Here we have 14 films that contain nickel, and we want the one whose work function is 4.402 eV, give or take 0.050 eV. The work function of each candidate gets calculated with r2SCAN in the unnamed plane-wave code, one after the other.

So we start from what earlier calculations give for the mean nearest-neighbour distance of each candidate:

| candidate | crystal structure | film | mean nearest-neighbour distance (Å) |
|---|---|---|---|
| ScMnGa2Ni4(100) | – | 8 Å, Sc at the surface | 2.47 |
| CoNi2Si6(100) | I4/mmm | 5.7 Å | 2.29 |
| MnAl2Ni(110) | P4/mmm | 7.9 Å | 2.47 |
| NiPdSi2(100) | Pmn2_1 | 11.9 Å | 2.30 |
| NiPdGe(001) | P4/nmm | 18.6 Å | 2.41 |
| CaNiGe(100) | P4/nmm | 12.4 Å | 2.53 |
| CoNiSiGe(001) | P2_1/m | 17.6 Å | 2.27 |
| TiNiSi4(11-20) | R-3m | 9.1 Å | 2.33 |
| Ni3Ge(311) | Cu3Au type | 5.3 Å | 2.37 |
| Al2CoNi(001) | P2_1 | 13.7 Å | 2.37 |
| Ti2NiSn(100) | Ama2 | 9.1 Å | 2.52 |
| CaZnNiP2(100) | I-4m2 | 7.7 Å | 2.39 |
| FeCo4Ni4(001) | I4/mmm | 3.5 Å | 2.41 |
| NiSi(001) | P2_13 | 9.0 Å | 2.31 |

Here is what guides the choice: among films that contain nickel, a larger mean nearest-neighbour distance mostly goes with a smaller work function, going by earlier results. The search opens with CoNi2Si6(100), with a work function of 5.066 eV. The result exceeds the target, and the search turns to a larger mean nearest-neighbour distance. The choice is NiPdGe(001), at 2.41 Å, which yields 4.392 eV. This is the crystal that meets 4.402 eV, and we stop.